### Finding the biaxial strain in the (111) plane that gives CsCdF3 (cubic perovskite) a wanted minimum direct gap

We determine the biaxial strain in the (111) plane for which the minimum direct gap of CsCdF3 (cubic perovskite) equals 3.943 eV within 0.020 eV, and we do so by running PBE calculations in VASP. For this question, the available settings are 0, +1, +2 and +3 %, and we cannot compute any values in between.

We start at +3 % and obtain 3.828 eV. I start at one end of the range, and the result falls short. This leaves settings on one side only. With +2 %, the value becomes 3.932 eV. The search stops here, with two runs in total, because this value matches 3.943 eV closely enough.